## Search among crystals that contain aluminium for a wanted effective electron mass

The task was to find which of 8 crystals that contain aluminium had an effective electron mass of 0.45 mₑ, within 0.01 mₑ. The effective electron mass was calculated with r2SCAN+rVV10 in the unnamed code for one candidate at a time. The geometries came from an earlier relaxation with r2SCAN.

We started from the band gap of the candidates, which earlier calculations had already provided, as given below.

```
candidate,band gap (eV)
AlGa4N5 (R3m),2.47
AlGa4Sb5 (R3m),0.53
Al3Ga2In3As2P6 (P1),1.46
AlGa4As5 (R3m),1.11
Al5As2P2N (R3m),0.39
AlGa4P5 (R3m),1.81
Al2GeO4F2 (Pnma),5.19
Al2GaIn2As5 (R3m),0.60
```

For crystals that contain aluminium, earlier results had shown that the band gap and the effective electron mass mostly rose together, with a larger band gap giving a larger effective electron mass. We relied on this when choosing.

1. The search began with AlGa4P5. Its effective electron mass was calculated as 0.35 mₑ.
2. That was too low, so a crystal with a larger band gap came next: AlGa4N5, whose band gap was 2.47 eV. It gave 0.20 mₑ.
3. With AlGa4N5, the result moved away from the target although the rule of thumb suggested otherwise, so the band gap was not the only factor at work. The search continued. Since the value was too low, the next candidate had a larger band gap. This was Al2GeO4F2, with a band gap of 5.19 eV, and it gave 0.45 mₑ.

With this result close enough to 0.45 mₑ, the search among the crystals was complete.